For GaAlN2 (P3m1), the biaxial strain in the (0001) plane is sought at which the minimum direct gap comes to 2.612 eV, with a tolerance of 0.020 eV. The runs are LDA calculations performed in SIESTA 5.4.2. Prior to these calculations, all structures were relaxed with PBE. Runs can be performed at -2.4, -1.2, 0, +1.2 and +2.4 % and at no other settings.

The initial run is made at 0 % and yields 2.683 eV. The first result lies above the target, but the direction in which to proceed cannot be inferred from one run. At -2.4 %, the value is 2.765 eV. A linear estimate from the last two runs gives about +2.1 %. Since +2.4 % is the nearest available setting, it is used next, yielding 2.438 eV.

Since the results at 0 % and +2.4 % bracket the target, an intermediate setting, +1.2 %, is chosen next. The value there is 2.609 eV. This value meets the target of 2.612 eV within the tolerance, and no further run is needed. From interpolation between the calculated points, a value of exactly 2.612 eV corresponds to about +1.15 %.